## A search of crystals that contain platinum for a given density

Among 15 crystals that contain platinum, one is to be found whose density equals 15.1 g/cm³ within a tolerance of 0.2 g/cm³. The candidates are calculated one after another, with PBEsol in VASP.

Below, each candidate is listed together with its known mean atomic mass.

| candidate | structure | mean atomic mass (u) |
|---|---|---|
| La2Pt2O7 | Fd-3m | 70.91 |
| Zn2Al2Pd5Pt7 | I-42m | 130.15 |
| HgPt3O6 | Cmmm | 88.18 |
| NiPd3Pt2Si2Ge | Pm | 99.66 |
| MnFeNi3Pt3 | P-4m2 | 109.01 |
| Cu2AgPt | C2/m | 107.51 |
| CoPd4PtGe3 | Pm | 99.73 |
| NaPtRhBi | F-43m | 132.49 |
| GdPt2Si2 | I4/mmm | 120.72 |
| Fe6Co4NiPt | C2/m | 68.71 |
| Rb4TiPtBr12 | P-3m1 | 85.76 |
| NiPtRu6 | P-6m2 | 107.52 |
| ScTaPt2 | Amm2 | 154.02 |
| CoPd2PtGe4 | Pm | 94.67 |
| ZrHfPdPtSi2 | Pmc2_1 | 104.56 |

Earlier results for crystals that contain platinum show a tendency for a higher mean atomic mass to go with a higher density, and this tendency guides the search.

The first candidate is ZrHfPdPtSi2, and its density is found to be 10.9 g/cm³. As the result is too low, NaPtRhBi is taken next, its mean atomic mass of 132.49 u being higher. The calculation gives 12.5 g/cm³. A value below the target calls for a crystal with a higher mean atomic mass. The choice falls on ScTaPt2 (154.02 u), which yields 15.2 g/cm³. The search is concluded here, as this crystal gives the required value.